The task was to set the share of Sc replaced by Al so that ScN (rock salt) had a mean nearest-neighbour distance of 2.0296 Å, within 0.0100 Å. Calculations with PBEsol in Quantum ESPRESSO 7.5 answered it. We could run the calculations at 0, 25, 50, 75 and 100 % and at no other settings.

The search began at 25 %, which gave 2.1943 Å. The value lay above the target. One run could not tell us which way to move. At 75 %, we got 2.0935 Å. The last step went the right way but not far enough. The next run was at 100 %. It gave 2.0245 Å. The target was 2.0296 Å, and this result fell within the tolerance. The search ended. The runs, interpolated, put exactly 2.0296 Å at about 98.2 %.